Calculations with PBEsol in VASP were used to determine at which biaxial strain in the (001) plane the volume per atom of CoPdPt2Si2Ge2 (I4mm) came to 14.305 Å³, within 0.010 Å³. Runs could be performed only at 0, +0.5, +1 and +1.5 %.

The search began at 0 %, which gave 14.130 Å³. The result up to this point had been too low. As stretching a crystal usually gives it more volume, +1 % lay on the side that should correct this, and it gave 14.309 Å³. Since this fell within the tolerance, the search stopped after two runs.